## Choosing from crystals that contain selenium on the basis of longitudinal speed of sound

Candidates are drawn from 13 crystals that contain selenium, and for each in turn the longitudinal speed of sound is calculated with LDA in the unnamed code. The aim is a value of 4.63 km/s, within 0.06 km/s. Earlier calculations give the volume per atom of every candidate, as set out in the following table.

```
candidate   structure  volume per atom (Å³)
Zn2TeSe         P-4m2                 24.19
ScAlGa2Se6         R3                 21.12
ZnCd2Te2Se       Imm2                 28.83
In4SeS5            C2                 21.94
Li3PSe4         I-42m                 21.41
Mg6TeSe3S2       P3m1                 25.13
Cd6TeSe3S2       P3m1                 26.89
Hg6TeSe3S2       P3m1                 27.58
GeSnSeS3         C2/m                 21.32
FeRuSe4          P2/m                 16.60
GeSe        rock salt                 20.99
Ba4Se3S5           P1                 28.62
Ba2Se3S            Pc                 29.88
```

Within crystals that contain selenium, earlier work shows that a lower longitudinal speed of sound is mostly found together with a larger volume per atom, and candidates are chosen accordingly.

The first calculation, for FeRuSe4, yields 5.99 km/s. With the result above the target, Zn2TeSe follows, having a volume per atom of 24.19 Å³, which is larger. Its result is 4.16 km/s. Drawing a straight line through the two latest results gives a volume per atom of roughly 22.24 Å³. In4SeS5, with 21.94 Å³, is nearest among those remaining and returns 4.67 km/s. As the value meets the target of 4.63 km/s within the tolerance, the search ends with this crystal.